### Finding the right shear strain between [0001] and [1-100] for a chosen minimum direct gap in GaAlP2 (R3m)

At which shear strain between [0001] and [1-100] does the minimum direct gap of GaAlP2 (R3m) reach 0.808 eV, give or take 0.008 eV? Calculations with PBEsol in Quantum ESPRESSO can answer that. The possible settings are 0, +1.2, +2.4 and +3.6 %. Runs at other values are not an option.

The search opens at 0 %, with a result of 0.977 eV. The opening run sat at one end of the range of settings, and its value was too high. With only one direction left to explore, we move to +1.2 %, which produces 0.931 eV. Drawing a straight line through the last two results puts the target near +4.4 %. We take +3.6 %, the closest setting on offer, and get 0.812 eV. This meets the target of 0.808 eV within the tolerance, so no further runs are needed. In all, the search took three runs.